This section seeks the strain along [0001] under uniaxial stress for which NaTi2BiO6 (R3) attains a minimum direct gap of 4.74 eV, allowing a deviation of 0.01 eV. The minimum direct gap is calculated with GLLB-SC using GPAW. The calculations were performed on crystal structures that had first been relaxed with r2SCAN. Runs were possible at -0.8, 0, +0.8 and +1.6 % only, and the discussion below is confined to these settings.

Beginning at -0.8 %, the first run returns 4.61 eV. An extreme setting was chosen for the first run, and the result falls short of the target. Consequently the search is confined to one side of the range. The next run, at 0 %, returns 4.67 eV. Drawing a straight line through the two most recent results, the target would be met at approximately +0.93 %. The calculation is therefore made at +0.8 %, the nearest available setting, and gives 4.72 eV. The previous step brought the value closer to the target without reaching it. Continuing in the same direction, a run at +1.6 % yields 4.75 eV. With this result, the target of 4.74 eV is met within the tolerance, and the search concludes after four runs.

All calculations discussed in this section are summarised below in chronological order.

| strain (%) | minimum direct gap (eV) |
|---|---|
| -0.8 | 4.61 |
| 0 | 4.67 |
| 0.8 | 4.72 |
| 1.6 | 4.75 |